Search among crystals that contain germanium for a specified minimum direct gap

From a set of 11 crystals that contain germanium, a crystal with a minimum direct gap of 3.566 eV (tolerance 0.200 eV) is sought. The calculations are carried out with r2SCAN in GPAW, for one candidate at a time. The volume per atom of each candidate is known from earlier calculations and is listed below.

| candidate | volume per atom (Å³) |
|---|---|
| GeSnSe2 (Cmc2_1) | 26.004 |
| Si5Ge (P-6m2) | 20.611 |
| GeN2 (Pa-3) | 8.526 |
| NaGeI3 (cubic perovskite) | 39.924 |
| TiGeO4 (F-43m) | 22.770 |
| Si3Ge4Sn (Cm) | 23.068 |
| Si3GeC2 (Cc) | 13.350 |
| AlGeP (P3m1) | 21.436 |
| CdGeTeS (R3m) | 25.093 |
| Li2GeS3 (Cmc2_1) | 20.590 |
| Si11GeN16 (P1) | 10.657 |

For crystals that contain germanium, previous results show a tendency for the minimum direct gap to be smaller where the volume per atom is larger. This is used to guide the search. Calculated first, CdGeTeS gives a minimum direct gap of 0.942 eV. Too low. The search turns to Si3GeC2, whose volume per atom of 13.350 Å³ is smaller, and finds 0.443 eV. With Si3GeC2, the value departs from the target rather than approaching it, so the volume per atom cannot be the sole guide. The search is continued. With the value too low, GeN2 is chosen next for its smaller volume per atom of 8.526 Å³. The calculation returns 3.427 eV. This lies within the tolerance around the target of 3.566 eV, so this crystal is the one sought. The search required three runs.